Searching among films that contain arsenic for a target minimum direct gap

Among 12 films that contain arsenic, we look for a minimum direct gap of 1.31 eV, allowing a tolerance of 0.04 eV. The minimum direct gap is computed with PBE in GPAW, one candidate at a time.

Values of the mean nearest-neighbour distance are already available for all candidates from earlier calculations and are summarized in the following table.

| candidate | crystal structure | film | mean nearest-neighbour distance (Å) |
|---|---|---|---|
| B6As2PN3(10-10) | P31m | 8.9 Å | 1.6231 |
| Al3Ga2SbAs4(11-20) | R3m | 8.3 Å | 2.4921 |
| Li3As(11-20) | P6/mmm | 4.5 Å | 2.4290 |
| Ga2InAs3(010) | Imm2 | 6.2 Å | 2.5215 |
| Ga3InAs4(010) | Cm | 4.1 Å | 2.4640 |
| In2AsP(11-20) | P3m1 | 10.7 Å | 2.5810 |
| TlAs(110) | zinc blende | 6.7 Å | 2.7317 |
| GaB2As3(100) | Imm2 | 3.6 Å | 2.0823 |
| InAs(110) | zinc blende | 10.9 Å | 2.6587 |
| AlGa2AsP2(11-20) | P3m1 | 7.8 Å | 2.3862 |
| BaGa2As2(010) | P2_1/c | 15.2 Å | 2.6458 |
| Ga2InSbAs2(11-20) | P3m1 | 4.3 Å | 2.5171 |

Among films that contain arsenic, a larger mean nearest-neighbour distance has mostly gone together with a smaller minimum direct gap in earlier results, and the choice of candidates is guided by this. For TlAs(110), the first candidate, the minimum direct gap comes out as 0.37 eV. The result lies below the target. Moving to a smaller mean nearest-neighbour distance, we calculate GaB2As3(100) (mean nearest-neighbour distance 2.0823 Å) and find 1.56 eV. Because this is too high, the search moves to AlGa2AsP2(11-20), a crystal with a larger mean nearest-neighbour distance of 2.3862 Å. Its result is 1.55 eV. With the result above the target, we continue with Ga2InAs3(010), whose mean nearest-neighbour distance is larger at 2.5215 Å. It gives 0.98 eV. The last two results define a straight line that reaches the target at a mean nearest-neighbour distance of about 2.4432 Å. The nearest candidate still available is Li3As(11-20), with 2.4290 Å, and its result is 1.30 eV. No further crystals need to be examined, since this one meets the target within the tolerance.